Sought is the biaxial strain in the (100) plane at which PtS (P4_2/mmc) has a maximum zone-centre phonon frequency without LO shift of 361.78 cm⁻¹, within 4.00 cm⁻¹. Calculations with MACE-MPA-0 in MACE are used. Only -3, -1.5, 0, +1.5 and +3 % are supported as settings for new runs.

At 0 %, a value of 393.50 cm⁻¹ is obtained.

The value is too high. To find which way to go, a run at -1.5 % is made, giving 413.70 cm⁻¹.

A straight line through the last two runs reaches the target at about +2.4 %. The nearest available setting is +3 %, which gives 360.95 cm⁻¹.

With this, 361.78 cm⁻¹ is matched within the tolerance after three runs, and the search is closed.